We want to find the biaxial strain in the (0001) plane at which LiCuS (P6_3/mmc) has a band gap of 0.74 eV, give or take 0.01 eV. The runs use PBE in VASP 6.6.1. Only the following settings are available for runs: 0, +1, +2 and +3 %.

At 0 %, the first calculation comes out at 0.80 eV.
With the first run at the end of the range already too high, every remaining candidate lies on one side. The workflow picks +2 % and obtains 0.68 eV.
A straight line through the last two runs reaches the target at about +1.0 %. The nearest available setting is +1 %, which gives 0.74 eV.
That is close enough to 0.74 eV, and the search ends after three runs.

The table below lists every run described above, in the order they were carried out.

```
strain (%),band gap (eV)
0,0.80
2,0.68
1,0.74
```